## Search among sheets that contain selenium for a given electron affinity

Target: an electron affinity of 4.12 eV, within 0.05 eV. Candidates: 11 sheets that contain selenium. Method: optB88-vdW in CP2K 2026.2, one candidate at a time. The structures used here come from an earlier relaxation with PBE+D3(BJ).

Below is the band gap for each candidate. These values come from earlier calculations.

| candidate | form | band gap (eV) |
|---|---|---|
| MoTeSe | single layer | 1.34 |
| GaInTeSe | 2 layers | 0.82 |
| Re3Se4Cl | 2 layers | 1.16 |
| WMo2Se4S2 | single layer | 1.63 |
| WMoSe4 | 3 layers | 0.96 |
| PtSn2Se2S4 | 2 layers | 0.97 |
| Hf2Se3S | single layer | 0.70 |
| HfSn2Se6 | 2 layers | 0.30 |
| In3Se2S | 2 layers | 1.07 |
| Hf3SeS5 | single layer | 1.07 |
| ZrSe3 | single layer | 0.32 |

Earlier results for sheets that contain selenium show that those with a larger band gap mostly have a smaller electron affinity. This guides the choice. Candidate 1 is ZrSe3, with a result of 5.11 eV. The result is above the target. Next is WMoSe4, whose band gap is larger, at 0.96 eV. It gives 4.13 eV. This crystal meets the target of 4.12 eV. The search ends here.